We search 10 crystals that contain barium for one whose band gap equals 2.364 eV within 0.200 eV. Each candidate in turn gets a calculation with r2SCAN in VASP. The table below lists the formation energy of every candidate, taken from earlier calculations.

| candidate | structure | formation energy (eV/atom) |
|---|---|---|
| Ba3SrTa2O9 | P6_3/mmc | -3.29 |
| Ba2HfRuO6 | P4/mmm | -2.90 |
| Ba2CuAuAs2 | P-6m2 | -0.99 |
| BaAu2 | P6/mmm | -0.83 |
| BaSr3Sn2O8 | Cm | -2.66 |
| BaSrZr2O6 | Cmmm | -3.63 |
| BaLiCuO2 | P-4m2 | -1.84 |
| Ba3WO6 | R-3 | -2.91 |
| Ba3Hf2SnO9 | P-3m1 | -3.35 |
| BaNa2NCl | P4/mmm | -0.87 |

Earlier results for crystals that contain barium guide the search. In these crystals, the band gap is mostly smaller when the formation energy is higher.

1. For BaNa2NCl, the first candidate, the calculated band gap is 0.000 eV.
2. The value falls short, so the search moves to a lower formation energy. BaLiCuO2, at -1.84 eV/atom, returns 2.381 eV.

So the search ends here, with the crystal it looks for.